We search for the biaxial strain in the (001) plane that brings the density of Hf3AlN (Cmcm) to 11.30 g/cm³, with a tolerance of 0.02 g/cm³. Each run uses PET-OMat-S in UPET. Only the settings 0, +0.75, +1.5 and +2.25 % are available for runs.

The search begins at 0 %, with a result of 11.40 g/cm³. The value so far is too high. Since stretching a crystal usually lowers its density, the next run uses +0.75 %. It gives 11.29 g/cm³. This meets the target of 11.30 g/cm³ within the tolerance, and the search stops. Interpolated between the runs, 11.30 g/cm³ corresponds to about +0.682 %.